**The biaxial strain in the (0001) plane that gives GaIn3Se3S (P3m1) a chosen minimum direct gap**

Task: find the biaxial strain in the (0001) plane at which the minimum direct gap of GaIn3Se3S (P3m1) reaches 0.33 eV, within 0.03 eV. Calculations with PBE+D3(BJ) in GPAW answer this. Runs are possible only at -1.5, -0.75, 0, +0.75 and +1.5 %.

Starting at 0 % yields 0.46 eV. That is too high. One run cannot show which way to go, so a second one follows at -1.5 %. It gives 0.75 eV.

By a linear estimate, the target lies near +0.67 %. The next run uses the nearest setting, +0.75 %, and returns 0.32 eV. That is within the tolerance of the target, so the search ends.